I want to find, among 8 crystals of three elements, one with a minimum direct gap of 4.59 eV, within 0.20 eV. I compute the candidates one after another with PBE+rVV10L+U in VASP. The geometries had been relaxed with PBEsol before I ran these calculations. For every candidate I already have the mean atomic mass:

| candidate | mean atomic mass (u) |
|---|---|
| ZrSi3O8 (C2) | 25.3 |
| HfSi3O8 (C2) | 32.6 |
| Si3SnO8 (C2) | 27.6 |
| WMoO6 (Pmm2) | 47.0 |
| Si3GeO8 (C2) | 23.7 |
| TiSi3O8 (C2) | 21.7 |
| CdGeN2 (R-3m) | 53.3 |
| Na5Br2Cl3 (Immm) | 38.1 |

In earlier results for crystals of three elements, the ones with a higher mean atomic mass have mostly shown a smaller minimum direct gap. This guides which candidate I try next.

I begin with Si3SnO8 and obtain a minimum direct gap of 3.52 eV.

Too low. The next candidate has a lower mean atomic mass: TiSi3O8 (21.7 u). The result is 5.05 eV.

A straight line through the last two results puts the target at a mean atomic mass of about 23.5 u. Among the remaining candidates, Si3GeO8 comes nearest (23.7 u). It gives 4.55 eV.

This crystal is the one I was looking for, so the search ends here.